Searching crystals that contain selenium for a chosen minimum direct gap

The aim is to find, among 13 crystals that contain selenium, a crystal with a minimum direct gap of 1.29 eV, allowing 0.04 eV. Calculations with PBE+D3(BJ) in GPAW 26.7.0 are done for one candidate after another. As a starting point, the following table gives the volume per atom of each candidate, taken from earlier calculations.

```json
[
  {"candidate": "GeSnSeS3", "structure": "P3m1", "volume per atom (Å³)": 21.547},
  {"candidate": "Ga4Te2SeS", "structure": "Cm", "volume per atom (Å³)": 26.514},
  {"candidate": "TiSn3Se4S4", "structure": "P3m1", "volume per atom (Å³)": 23.070},
  {"candidate": "Li2Se", "structure": "antifluorite", "volume per atom (Å³)": 16.932},
  {"candidate": "PSeS", "structure": "C2/m", "volume per atom (Å³)": 20.675},
  {"candidate": "Mo2SeS3", "structure": "Pmc2_1", "volume per atom (Å³)": 17.875},
  {"candidate": "Cd2HgSeS2", "structure": "P3m1", "volume per atom (Å³)": 26.417},
  {"candidate": "WMoSe4", "structure": "P-6m2", "volume per atom (Å³)": 19.741},
  {"candidate": "Ga2HgSe4", "structure": "I-4", "volume per atom (Å³)": 25.687},
  {"candidate": "Zr2SeS3", "structure": "Cm", "volume per atom (Å³)": 22.198},
  {"candidate": "ZrPtSe2S2", "structure": "P2/m", "volume per atom (Å³)": 21.214},
  {"candidate": "BeHg2SeS2", "structure": "I-4m2", "volume per atom (Å³)": 22.299},
  {"candidate": "Al4Se3S3", "structure": "P2/m", "volume per atom (Å³)": 19.780}
]
```

For crystals that contain selenium, earlier results indicate that the minimum direct gap is mostly smaller where the volume per atom is larger. This relation helps in choosing which candidate to try.

We begin with BeHg2SeS2, for which the calculation gives 0.16 eV.

This is too low, so a crystal with a smaller volume per atom is chosen next: Mo2SeS3, with a volume per atom of 17.875 Å³. It gives 1.29 eV.

The search thus ends with this crystal, which matches the target of 1.29 eV within the tolerance. In total it took two runs.